### Finding the pressure at which Ga3AsN2 (R3) reaches a target density

At which pressure does the density of Ga3AsN2 (R3) come to 5.927 g/cm³, within 0.010 g/cm³? This is determined with r2SCAN in VASP. Calculations are available only at 0, 1.5, 3 and 4.5 GPa.

A first run at 4.5 GPa gives 6.062 g/cm³. 1.5 GPa is chosen next because the value is too high and pressure raises the density. It gives 5.926 g/cm³. This is within tolerance of the target, and the search ends.